## Locating the biaxial strain in the (001) plane at which BiSbSeO2 (Cmmm) reaches a set volume per atom

The question for BiSbSeO2 (Cmmm) is which biaxial strain in the (001) plane gives a volume per atom of 17.24 Å³ within 0.03 Å³. Runs with PBEsol in GPAW 26.7.0 settle it. The setting can take the values -2.25, -1.5, -0.75 and 0 %, and runs at intermediate settings are not possible.

A first run at 0 % yields 17.42 Å³. Setting −1.5 % is tried next and gives 17.04 Å³. The choice follows from the last result being too high, since stretching a crystal usually gives it more volume. From the last two runs, a linear estimate gives −0.71 %. At −0.75 %, the closest available setting, the result is 17.23 Å³. With this, the target is met and the search is complete.